So, for CaTe (rock salt): which thickness of a film with (001) faces brings its mean nearest-neighbour distance to 3.1100 Å, to within 0.0007 Å? We'll work it out with PET-OMAD-S, using UPET. Keep in mind that the choices are 9.4, 12.6, 15.7 and 18.9 Å. We can't do a run at any other setting.

At 18.9 Å, the result is 3.1181 Å. Too high on the first try, and that was at the end of the range, so there is nothing further in that direction. We go to 12.6 Å, which comes out at 3.1100 Å. That lands inside the tolerance around the target of 3.1100 Å, so we stop.